Selecting a crystal with a target density from crystals that contain tin

This section seeks, among 13 crystals that contain tin, a crystal whose density equals 10.4 g/cm³ to within 0.2 g/cm³, with each candidate calculated in turn using PBE as implemented in VASP.

The table below lists the candidates together with their mean atomic mass, which is already known.

```
candidate     structure  mean atomic mass (u)
AgAu5Sn6          P-3m1                 150.4
Si5Ge2Sn            R3m                  50.5
SiGeSnN4             Pm                  39.4
Si5SnC6            P3m1                  27.6
Lu2In3Sn3          Pmm2                 131.3
BaSrHfSnO6         R-3m                  61.8
Hg4Sn2TeS5         P3m1                 110.6
RbLaSn2O6        P4/mmm                  55.8
MgSnPb4Se5S          Pm                 116.6
Sn3TeSeS           Imm2                  99.1
CoCu5Sn2           Pmm2                  76.8
Co2Cu3AgSn2        Amm2                  81.7
CdSnAsP      I2_12_12_1                  84.3
```

Earlier results for crystals that contain tin show that those with a higher mean atomic mass mostly have a higher density, and this trend guides the choice of candidates. The first crystal calculated is CdSnAsP, which gives 5.0 g/cm³. Since this is too low, a crystal with a higher mean atomic mass is taken next: AgAu5Sn6, with a mean atomic mass of 150.4 u, which gives 10.5 g/cm³. It follows that this is the crystal being looked for, found after two runs.